### Finding a target volume per atom among crystals of space group Pm-3m

Among 10 crystals of space group Pm-3m, I looked for one with a volume per atom of 14.1 Å³ to within 2.0 Å³, running PBE in VASP 6.6.1 on one candidate after the other.

The table below gives the known mean atomic mass of each candidate.

| candidate | mean atomic mass (u) |
|---|---|
| ScAl3F | 28.98 |
| Sn3PbS4 | 86.45 |
| CrAu3P | 134.78 |
| Zr4Al | 78.38 |
| Sr4Er | 103.55 |
| Li3HS | 10.78 |
| Cs4C | 108.73 |
| Yb | 173.05 |
| Zr3MoC | 76.33 |
| HfPb3I3 | 168.68 |

In earlier results for crystals of space group Pm-3m, the mean atomic mass and the volume per atom mostly rise together. A higher mean atomic mass therefore points to a larger volume per atom, and that guides the choice.

I started with HfPb3I3 and got a volume per atom of 38.5 Å³. Too high. The next candidate is Sn3PbS4, whose mean atomic mass is lower at 86.45 u, and it gives 25.6 Å³. Linearly, the last two results point to a mean atomic mass near 13.14 u. The next candidate is Li3HS, whose mean atomic mass of 10.78 u is nearest, and it gives 10.9 Å³. A straight line through the last two results puts the target at a mean atomic mass of about 27.25 u. Of the remaining candidates, ScAl3F comes closest with 28.98 u, and it gives 17.1 Å³. No hit this time. The computed values point to a mean atomic mass between 10.78 u and 28.98 u for the crystal we are after, and no remaining candidate sits in that range. ScAl3F came closest with 17.1 Å³.